It is to be determined at which strain along [001] under uniaxial stress the density of SnSb2Te4 (I-4m2) reaches 6.475 g/cm³, within 0.009 g/cm³. This is answered by calculations with PBEsol in VASP. Runs are restricted to the settings -3, -2, -1 and 0 %.

The search is started at -1 %, where 6.414 g/cm³ is found. Because stretching a crystal usually lowers its density and the current value is too low, -2 % is chosen for the next run. It yields 6.474 g/cm³. The target is thereby met within the tolerance, so no further runs are made.